Here we search for the pressure that gives BaSrTi2O6 (Amm2) a volume per atom of 11.70 Å³, with a tolerance of 0.03 Å³, by running PBEsol calculations in VASP 6.6.1. Runs are available at 0, 2, 4, 6 and 8 GPa and at no other settings.

We start at 0 GPa and get 12.24 Å³. It helps to recall that pressure lowers the volume per atom. With the value too high, this points us toward 4 GPa, which gives 11.94 Å³. The straight line through our last two points crosses the target near 7.2 GPa. Running at 8 GPa, the closest setting, gives 11.70 Å³. We are now close enough to the target of 11.70 Å³, and the search is complete after three runs.